For CaCu5 (P6/mmm), we search for the biaxial strain in the (11-20) plane that gives a volume per atom of 14.458 Å³, within 0.020 Å³. Each run uses PBEsol in SIESTA 5.4.2. We can run the calculations only at -0.5, 0, +0.5 and +1 %.

We start at 0 % and get 14.503 Å³. The current value is too high. Physics tells us that stretching a crystal usually gives it more volume. On that basis we pick -0.5 % next and get 14.427 Å³. Between -0.5 % and 0 % there is no further setting to try, and neither result falls within the tolerance of the target. The best we have is -0.5 %, which gives 14.427 Å³. Interpolating linearly, 14.458 Å³ would lie at about -0.30 %.